Calculations with PET-MAD-S 1.6 in UPET 0.3.1 are used to find the share of Nb replaced by Hf at which the lattice parameter a of Nb2AsP (Cm) comes to 12.081 Å, within 0.004 Å. The available runs cover 0, 5.56, 8.33 and 16.67 % and nothing in between.

A first run at 8.33 % returns 12.094 Å. The value is above the target. One point gives no direction, so we try 5.56 % next and get 12.080 Å. This result falls inside the tolerance, and the search stops here.